BN (P-6m2): finding the pressure that gives a chosen lattice parameter a

For BN (P-6m2), the lattice parameter a depends on the pressure. Runs with rev-vdW-DF2 in VASP are used to find where it equals 2.498 Å, within 0.001 Å. Runs are possible at 0, 1.5, 3 and 6 GPa and at no other setting.

Starting at 0 GPa, we obtain 2.511 Å. At this stage the value is too high. Because pressure usually shortens the lattice parameters, the search moves to 3 GPa. The result is 2.504 Å.

By a linear estimate, the target lies at about 5.6 GPa. The closest setting we can use is 6 GPa, which gives 2.498 Å. With this result the target is met within the tolerance. In total the search took three runs.